The task is to identify, from 12 films with (11-20) faces, a crystal whose surface energy equals 0.95 J/m² within 0.10 J/m². I proceed candidate by candidate, calculating the surface energy with r2SCAN in VASP 6.6.1.

For each candidate I already have the mean nearest-neighbour distance from previous calculations, which the following table lists.

| candidate | crystal structure | film | mean nearest-neighbour distance (Å) |
|---|---|---|---|
| MgCdAsCl(11-20) | P3m1 | 6.6 Å | 2.49 |
| MgAl2AgAu2(11-20) | P-3m1 | 9.0 Å | 2.69 |
| AlGaAsP(11-20) | P3m1 | 3.9 Å | 2.33 |
| TaMoC2(11-20) | P-6m2 | 8.9 Å | 2.12 |
| ZrTiN2(11-20) | R-3m | 6.2 Å | 2.04 |
| YAlO3(11-20) | R-3c | 7.9 Å | 1.93 |
| MgZn2Se3(11-20) | P3m1 | 8.1 Å | 2.42 |
| Ag2O(11-20) | CdI2 type | 4.6 Å | 2.25 |
| AgAu(11-20) | WC type | 8.6 Å | 2.79 |
| HfWC(11-20) | P3m1 | 6.2 Å | 2.10 |
| YTlS2(11-20) | R-3m | 7.9 Å | 2.74 |
| WMoN2(11-20) | P-6m2 | 4.3 Å | 2.08 |

In earlier results for films with (11-20) faces, the mean nearest-neighbour distance and the surface energy have mostly moved in opposite directions, a larger mean nearest-neighbour distance going with a lower surface energy. I follow this trend in picking the next candidate. The first candidate is ZrTiN2(11-20), with a surface energy of 2.83 J/m². This is too high, so I turned to a crystal with a larger mean nearest-neighbour distance: MgAl2AgAu2(11-20), whose mean nearest-neighbour distance is 2.69 Å. It gives 0.99 J/m². That matches the target of 0.95 J/m², and the search among the crystals is complete.